The aim is to find the share of Se replaced by S that brings the band gap of Sb2Se3 (Pnma) to 2.452 eV, with a tolerance of 0.030 eV. Runs were done with PBE0 in VASP. Geometries were taken from a previous relaxation with PBE+D3(BJ). The available settings are limited to 0, 33.3, 66.7, 91.7 and 100 %.

Starting at 91.7 %, the result is 2.364 eV. The value is below the target. Since a single run does not show which way to go, a second one was made at 66.7 %, giving 2.185 eV. The direction was wrong. At 100 %, on the other side, 2.450 eV is obtained. The result is close enough to the target of 2.452 eV, and three runs were needed in total.